## Searching over strain along [001] under uniaxial stress for a target mean nearest-neighbour distance in AlGaO3 (Cm)

For AlGaO3 (Cm) I wanted the strain along [001] under uniaxial stress at which the mean nearest-neighbour distance reaches 1.8250 Å, within 0.0006 Å. I searched for it with PET-MAD-S 1.6 calculations in UPET. The available settings are -2, -1, 0, +1 and +2 %. No runs are possible between or beyond these values.

My first run was at −2 %. It gave 1.8153 Å. The current value is too low. Stretching a crystal usually moves its atoms apart, so I chose −1 % as the next setting. It gave 1.8185 Å. The last two runs put the target at about +1.0 % on a straight line. At +1 %, the nearest available setting, I got 1.8252 Å. Since this lies within the tolerance, no further runs were needed. The search took three runs in total.